Among 11 crystals that contain germanium, the aim is one with a band gap of 5.12 eV, within 0.20 eV. Candidates are calculated one after another with r2SCAN+D3(BJ) in the unnamed plane-wave code.

Previous calculations provide the formation energy for all candidates, as follows:

<table>
<tr><th>candidate</th><th>structure</th><th>formation energy (eV/atom)</th></tr>
<tr><td>WSiGe</td><td>Cmme</td><td>−0.1281</td></tr>
<tr><td>BeCu2GeTe3Se</td><td>P1</td><td>−0.2300</td></tr>
<tr><td>In2CdGeO6</td><td>P-6m2</td><td>−1.5185</td></tr>
<tr><td>BeCu2GeTeSe3</td><td>P1</td><td>−0.3584</td></tr>
<tr><td>SiGe3O8</td><td>C2/m</td><td>−2.1241</td></tr>
<tr><td>HfGeO4</td><td>I4_1/amd</td><td>−2.8414</td></tr>
<tr><td>Hf2SiGeO8</td><td>I-4</td><td>−3.1456</td></tr>
<tr><td>Pd2Ru3Si3Ge2</td><td>Cmmm</td><td>−0.3187</td></tr>
<tr><td>TiNbSi3Ge</td><td>C2</td><td>−0.5313</td></tr>
<tr><td>InGeTe3</td><td>P-31m</td><td>−0.2681</td></tr>
<tr><td>Ba2SiGeN4</td><td>I-4</td><td>−1.0048</td></tr>
</table>

The choice of candidates rests on earlier results for crystals that contain germanium: those with a higher formation energy mostly have a smaller band gap.

The search begins with BeCu2GeTeSe3, whose band gap is 0.41 eV. That is too low, so the next candidate has a lower formation energy: HfGeO4, at −2.8414 eV/atom. It gives 5.10 eV. That meets the target of 5.12 eV, and the search stops after two runs.